I searched for the biaxial strain in the (100) plane at which the density of AlGaAsP (Pmm2) comes to 3.792 g/cm³, with a tolerance of 0.006 g/cm³, running PBEsol in Quantum ESPRESSO. My runs are limited to 0, +0.75, +1.5 and +2.25 %, with nothing in between.

I started at 0 % and got 3.914 g/cm³.

At this point the value is too high. Since stretching a crystal usually lowers its density, I moved to +0.75 %, which gave 3.873 g/cm³.

The straight line through the last two results hits the target around +2.23 %. The closest setting is +2.25 %, and that gives 3.789 g/cm³.

That is within the tolerance, so I stopped there.

If it helps, all the runs mentioned above are collected below, oldest first.

```
strain (%)  density (g/cm³)
0                     3.914
0.75                  3.873
2.25                  3.789
```